Searching among crystals of space group Cm that contain oxygen for a given band gap

The question was which of 12 crystals of space group Cm that contain oxygen would reach a band gap of 3.42 eV, to within 0.10 eV. To answer it, the band gap was calculated for one candidate after another with r2SCAN+D3(BJ), using VASP. All crystals had first been relaxed with PBEsol, and these structures were then used for the calculations. The mean atomic mass of each candidate was already known and is listed in the following table.

| candidate | mean atomic mass (u) |
|---|---|
| MgZnCdO3 | 42 |
| Ge2SbPO | 63 |
| AlGaO3 | 29 |
| AlGa2InO6 | 38 |
| Al2GaInO6 | 33 |
| La3Al3N2O6 | 44 |
| GaInO3 | 47 |
| In2SiGeO7 | 40 |
| MgZnO2 | 30 |
| AlInO3 | 38 |
| SiGeN2O | 29 |
| ZnAl4CdO8 | 30 |

For crystals of space group Cm that contain oxygen, earlier results had shown that a higher mean atomic mass mostly went with a smaller band gap. The next candidate was chosen with this in mind.

I started with AlInO3, which gave 2.39 eV. The value was too low. The next candidate therefore had a lower mean atomic mass: AlGaO3, with 29 u, which gave 3.97 eV. A straight line through the last two results put the target at a mean atomic mass of about 32 u. Of the remaining candidates, Al2GaInO6 came closest, with 33 u, and it gave 3.41 eV. This identified the crystal that had been sought, so no more candidates were checked.